### The strain along [11-20] under uniaxial stress at which MgTe (wurtzite) reaches a given volume per atom

The question here is what strain along [11-20] under uniaxial stress brings the volume per atom of MgTe (wurtzite) to 33.055 Å³, within 0.020 Å³. Runs with PBEsol in the unnamed plane-wave code are used to find it. The settings covered by the runs are -3, -2, -1 and 0 %. No other settings can be checked with this data.

The search starts at 0 %, where the result is 33.382 Å³. Because stretching a crystal usually gives it more volume, a value that is too high tells us which side to search next. The next setting is −2 %, with a result of 33.165 Å³.

A straight line through the last two runs reaches the target at about −3.0 %. The nearest available setting is −3 %, which gives 33.041 Å³. That lies close enough to the target of 33.055 Å³, so no further runs are needed.